## Finding the biaxial strain in the (001) plane that gives Mg3ZnO4 (P-43m) a chosen maximum zone-centre phonon frequency without LO shift

This search looks for the biaxial strain in the (001) plane that gives Mg3ZnO4 (P-43m) a maximum zone-centre phonon frequency without LO shift of 532 cm⁻¹. The tolerance is 1 cm⁻¹. Each run uses PBE in VASP 6.6.1. Only -1.5, -1, -0.5 and 0 % can be used. Other settings are not available for runs.

At 0 %, the first calculation gives 517 cm⁻¹. No setting lies past the one used first. That first value was too low. The search can therefore move in one direction only. It moves to -1 %, which gives 527 cm⁻¹. The last two runs suggest, on a straight line, a setting of about -1.50 %. The nearest available one is -1.5 %. At -1.5 %, the value is 532 cm⁻¹. That is close enough to 532 cm⁻¹. No further runs are needed.